Using PBE+D3(BJ) in CP2K 2026.2, the band gap of 15 crystals that contain lanthanum is calculated one at a time until one comes to 3.972 eV, within 0.100 eV. These values were computed on structures that had already been relaxed with PBEsol. Below, each candidate is listed with its mean atomic mass, which was known beforehand.

| candidate | structure | mean atomic mass (u) |
|---|---|---|
| LaGaO3 | cubic perovskite | 51.33 |
| La2SeO2 | P-3m1 | 77.76 |
| La2CCl | R-3m | 81.32 |
| NaLaS2 | I4_1/amd | 56.51 |
| LaGaIn | P-6m2 | 107.82 |
| La2ZnO4 | I4/mmm | 58.17 |
| La4MgZnO8 | Cmmm | 55.24 |
| CsLaS2 | R-3m | 83.98 |
| La2MgO4 | I4/mmm | 52.30 |
| NaLaS2 | R-3m | 56.51 |
| KLaSn2O6 | P4/mmm | 51.14 |
| La2ZnPbO6 | P4/mmm | 64.64 |
| La2HC | R-3m | 72.71 |
| LaAl2BiO6 | P4_2/mcm | 49.78 |
| KLaC2O6 | Pmn2_1 | 29.80 |

Among crystals that contain lanthanum, a higher mean atomic mass has mostly gone with a smaller band gap in earlier results. That helped decide which candidate to try.

1. The first calculation, for La2ZnO4, gave 0.404 eV.
2. That is too low, so the next candidate has a lower mean atomic mass: KLaC2O6, with 29.80 u. It gave 3.977 eV.

That matches the target of 3.972 eV within the tolerance, so this is the crystal I was looking for. It took two runs to find it.